The task is to find which of 11 crystals that contain rubidium has a density of 3.666 g/cm³, to within 0.100 g/cm³. The density is calculated for one candidate at a time with PBE in VASP.

Known values of mean atomic mass for the candidates are as follows.

```
candidate         mean atomic mass (u)
RbH2 (P3_121)                     29.2
RbBr3 (R-3m)                      81.3
RbAl2 (P4/mmm)                    46.5
RbCrP2 (R-3m)                     49.9
Rb3AlC2 (P6/mmm)                  51.2
RbSi3Ge3 (Pm-3n)                  55.4
RbTe4 (P-6c2)                    119.2
RbP2 (fluorite)                   49.1
RbRuB2 (P4/mmm)                   52.0
Rb2ZrH4 (I-42m)                   38.0
Rb2Pt (P1)                       122.0
```

In crystals that contain rubidium, earlier calculations show the density tending to be higher when the mean atomic mass is higher. Candidates are chosen with this in mind. We began with RbTe4, which gives 5.226 g/cm³. Being too high, this points towards a lower mean atomic mass. The candidate RbBr3, with a mean atomic mass of 81.3 u, gives 3.666 g/cm³. The search is complete after two runs: RbBr3, with a value of 3.666 g/cm³.